Calculations with LDA in CP2K 2026.2 are used to find at which biaxial strain in the (0001) plane the mean nearest-neighbour distance of TiMn2 (P6_3/mmc) comes to 2.381 Å, within 0.002 Å. The available settings are -2.25, -1.5, -0.75 and 0 %. No other settings can be run.

The search begins at -1.5 %, which gives 2.391 Å. So far the value is too high. We know that stretching a crystal usually moves its atoms apart. The search therefore moves to -2.25 % and obtains 2.380 Å. This is within the tolerance, so the search ends.